Our aim is to tune the biaxial strain in its plane until the mean nearest-neighbour distance of NbWMo2Se3S5 (single layer) equals 2.4445 Å within 0.0010 Å, with every step computed using PBE in GPAW. The calculations, however, can only be carried out at -2, -1, 0, +1 and +2 %, and at no other settings.

At +1 %, the initial run gives a value of 2.4577 Å. The result up to this point is too high. It is known that stretching a crystal usually moves its atoms apart, so the setting has to be shifted accordingly, and with 0 % the calculation gives 2.4509 Å. A linear estimate from the last two runs places the target at roughly −0.9 %, so the next run is at the nearest available setting, −1 %. It gives 2.4448 Å. That is within the tolerance around the target of 2.4445 Å, which brings the search to an end.